Among 12 crystals that contain nitrogen, one is wanted with a mean nearest-neighbour distance of 1.6973 Å, give or take 0.0300 Å. The mean nearest-neighbour distance comes from r2SCAN+rVV10 calculations in VASP, run for one candidate at a time. Below is the mean atomic mass of each candidate, known beforehand.

```json
[
  {"candidate": "YInN2 (P4/mmm)", "mean atomic mass (u)": 58},
  {"candidate": "TaWN (R3m)", "mean atomic mass (u)": 126},
  {"candidate": "Cu2NF (P-4m2)", "mean atomic mass (u)": 40},
  {"candidate": "B4AsN3 (Amm2)", "mean atomic mass (u)": 20},
  {"candidate": "YScN2 (R3m)", "mean atomic mass (u)": 40},
  {"candidate": "AlGa2SbN2 (P3m1)", "mean atomic mass (u)": 53},
  {"candidate": "ZrHf5N6 (C2/m)", "mean atomic mass (u)": 89},
  {"candidate": "AlB5SbN5 (Cm)", "mean atomic mass (u)": 23},
  {"candidate": "ScGaN2 (R3m)", "mean atomic mass (u)": 36},
  {"candidate": "BAsN2 (R3m)", "mean atomic mass (u)": 28},
  {"candidate": "BN (P-6m2)", "mean atomic mass (u)": 12},
  {"candidate": "YN (rock salt)", "mean atomic mass (u)": 51}
]
```

Among crystals that contain nitrogen, a higher mean atomic mass has mostly gone with a larger mean nearest-neighbour distance in earlier results. That is a useful guide for picking the next candidate.

1. The first crystal calculated is AlB5SbN5. Its mean nearest-neighbour distance is 1.5508 Å.
2. To bring the value up, a crystal with a higher mean atomic mass is needed. ScGaN2, with a mean atomic mass of 36 u, gives 1.9901 Å.
3. The last two results, joined by a straight line, suggest a mean atomic mass of about 27 u. Next is therefore BAsN2, at 28 u, the nearest remaining candidate, giving 1.7028 Å.

So this is the crystal in question, and the search stops after three runs.